Looking through crystals that contain magnesium for a target value of band gap

Question: which of 11 crystals that contain magnesium has a band gap of 3.60 eV, within 0.20 eV? The band gap is calculated for one candidate at a time, with HSE06 in VASP 6.6.1. The crystal structures were relaxed beforehand with PBEsol.

For each candidate the table gives the mean atomic mass, which is known beforehand.

```
candidate   structure  mean atomic mass (u)
MgO         rock salt                  20.2
CaMg2As2        P-3m1                  47.7
MgZnSe2          P3m1                  61.9
MgAuAs         P6_3mc                  98.7
MgCdSnO3         P3m1                  50.6
Mg4HgSe2S3        R3m                  55.2
Mg3CdO4         Pm-3m                  31.2
MgScGaO4          R3m                  29.0
MgCd2Te3         P3m1                 105.3
Mg3AsH3         Pm-3m                  21.6
Mg4Te2SeS        P3m1                  57.9
```

Earlier results for crystals that contain magnesium show that those with a higher mean atomic mass mostly have a smaller band gap. This guides the choice. First candidate: Mg4HgSe2S3, with a band gap of 1.81 eV. The result lies below the target. The next candidate therefore has a lower mean atomic mass: Mg3CdO4, at 31.2 u, which gives 2.70 eV. The result is below target. Next comes MgO, whose mean atomic mass is lower at 20.2 u, and it gives 6.42 eV. On a linear estimate, the required mean atomic mass is about 28.5 u. The nearest remaining crystal, MgScGaO4 with 29.0 u, gives 4.98 eV. Search ends without a match. From the results so far and the rule guiding the search, the wanted crystal should have a mean atomic mass between 29.0 u and 31.2 u, but none of the untried candidates falls in that range. Closest result: Mg3CdO4, with 2.70 eV. Total: four runs.